The question here is which of 13 crystals that contain scandium has a band gap of 3.134 eV, within 0.100 eV. The band gap is calculated with PBE in the unnamed code, one candidate at a time. Below, each candidate is listed with its mean atomic mass, which was known beforehand.

| candidate | mean atomic mass (u) |
|---|---|
| ScGaN2 (C2) | 35.7 |
| ScAsO4 (I4_1/amd) | 30.6 |
| NaSc2AgTe4 (P4/mmm) | 91.4 |
| Sc2GaInO6 (Cm) | 37.0 |
| NaSc3HgSb2As2 (Cmm2) | 83.5 |
| ScHfCu2 (P4/mmm) | 87.6 |
| La2ScFeO6 (P4/mmm) | 47.5 |
| Sc3SnB (Pm-3m) | 52.9 |
| CuScO2 (R-3m) | 35.1 |
| LaSc2AlO6 (R3) | 35.2 |
| NaSc3HgSb3As (R3m) | 88.7 |
| ScP (rock salt) | 38.0 |
| Sc3AlGaN5 (Cmcm) | 30.2 |

Among crystals that contain scandium, a higher mean atomic mass has mostly gone with a smaller band gap in earlier results. That helped decide which candidate to try. Starting with ScAsO4, the result was 3.696 eV. Too high, so the search moved to a higher mean atomic mass. The next candidate, ScP with 38.0 u, gave 0.000 eV. The value is too low, so the next choice was LaSc2AlO6, whose mean atomic mass is lower at 35.2 u. It came out at 4.210 eV. That is too high, so the next candidate has a higher mean atomic mass: Sc2GaInO6, with 37.0 u. It gave 3.098 eV. That matches the target of 3.134 eV within the tolerance, so this is the crystal I was looking for. It took four runs to find it.